**Setting the density of LuScTaNbO8 (P2) by varying the biaxial strain in the (010) plane**

The density of LuScTaNbO8 (P2) depends on the biaxial strain in the (010) plane. Runs with PBEsol in VASP are used to find where it comes to 7.213 g/cm³, within 0.020 g/cm³. Runs can only be done at 0, +1.5, +3 and +4.5 %. Nothing in between is available.

Starting at +1.5 %, the calculation returns 7.097 g/cm³.

The value so far is too low. Since stretching a crystal usually lowers its density, the next run moves to 0 %, which gives 7.207 g/cm³.

That is close enough to the target of 7.213 g/cm³, so the search stops here after two runs.